## Tuning the density of states near the Fermi level of LaY (R-3m) by thickness of a film with (10-10) faces

The aim is to find the thickness of a film with (10-10) faces at which the density of states near the Fermi level of LaY (R-3m) reaches 2.40 states/eV per atom, within 0.02 states/eV per atom. This is determined with PBE calculations in Quantum ESPRESSO. Runs are available at 4.2, 5.3, 6.4 and 7.4 Å and at no intermediate or further settings.

A first run at 6.4 Å results in 2.01 states/eV per atom. This is too low. Since one run does not show which direction to go, a second run is made at 5.3 Å. It gives 2.15 states/eV per atom. Continuing in the same direction to 4.2 Å gives 2.39 states/eV per atom, as the previous step was too short. This meets the target within the tolerance. The search stops here, with three runs made in total.